We searched for the biaxial strain in the (001) plane that gave Zr3HfO8 (I-42m) a density of 7.04 g/cm³, within 0.01 g/cm³. The calculations used PET-MAD-S 1.6 in UPET. The available settings were 0, +0.75, +1.5 and +2.25 %. No others could be used.

The first run was at +1.5 %. It gave 6.96 g/cm³. The current value was too low. The next step followed from the fact that stretching a crystal usually lowers its density. We chose 0 %. It gave 7.13 g/cm³. Fitting a straight line to the last two points gave about +0.79 %. At +0.75 %, the nearest available setting, the value was 7.04 g/cm³. The result was close enough to the target of 7.04 g/cm³. The search ended after three runs.